Using PBE in VASP, we calculate the ionisation energy of 12 films with (001) faces in sequence until one reaches 8.027 eV within 0.100 eV. Prior relaxation of the structures used PBEsol.

Below, each candidate is given with its band gap from prior calculations.

```
candidate     crystal structure                     film  band gap (eV)
Cd2P3I(001)                C2/c                    3.7 Å           1.29
Bi2O3(001)                 Pccn                    5.6 Å           1.58
SiGe(001)                  C2/c         13.9 Å, H-capped           0.98
TiO2(001)                P2_1/c                    9.9 Å           2.78
Ba5P4(001)                 Pnma                    8.4 Å           0.80
LaNbO4(001)              I4_1/a                    8.6 Å           3.94
SiO2(001)              P4_12_12                    8.7 Å           3.59
CdSnO3(001)                C2/m                    7.0 Å           1.40
SrMgS2(001)                   –  10 Å, Sr at the surface           1.95
HfSO(001)                 P2_13                    8.4 Å           2.18
Hg2P3Cl(001)               C2/c                    3.7 Å           1.95
SiGeN2O(001)               P2_1                   19.2 Å           2.82
```

Prior data on films with (001) faces link a larger band gap with a higher ionisation energy in most cases. This relation directs the search.

The first candidate is CdSnO3(001), with an ionisation energy of 7.658 eV. Too low: the next candidate needs a larger band gap. Bi2O3(001), at 1.58 eV, yields 6.468 eV. Bi2O3(001) departs from the rule of thumb, as its result lies further from the target. Factors beyond band gap play a role. Since the value lies below the target, we choose TiO2(001), a crystal with a larger band gap (2.78 eV). It returns 7.650 eV. Drawing a straight line through the last two results suggests a band gap near 3.16 eV. The nearest remaining candidate is SiGeN2O(001) (2.82 eV), giving 6.479 eV. The result for SiGeN2O(001) moved away from the target, against the rule of thumb, so band gap does not account for everything. Since the value lies below the target, we choose SiO2(001), a crystal with a larger band gap (3.59 eV). It returns 8.094 eV. After five runs, this crystal is identified as the one sought.